Which of these 9 crystals of space group R3m that contain phosphorus reaches a Debye temperature of 436 K, to within 10 K? Candidates were calculated one by one, PET-OMat-S in UPET.

For guidance, the known mean atomic mass of every candidate is listed below.

```
candidate  mean atomic mass (u)
Ga4SbAsP2                 67.19
AlGa3InP5                 50.58
Ga7Sb4P3                  76.29
ZnGeAsP                   60.98
InBP2                     46.89
AlBP2                     24.93
In7AsP6                   76.04
Al7As3P4                  38.40
GaBP2                     35.62
```

Among crystals of space group R3m that contain phosphorus, a higher mean atomic mass has mostly gone with a lower Debye temperature in earlier results, so the search uses that. The calculated Debye temperature of Ga4SbAsP2, the first candidate, is 319 K. Since the value is too low, a lower mean atomic mass is needed. InBP2, with 46.89 u, gives 405 K. A linear estimate through the last two runs gives about 39.57 u in mean atomic mass. The closest candidate not yet run is Al7As3P4, at 38.40 u. It gives 456 K. Nothing found. Going by the data collected and the rule the search follows, the window for mean atomic mass is 38.40 u to 46.89 u, and no remaining candidate sits inside it. The nearest value came from Al7As3P4: 456 K.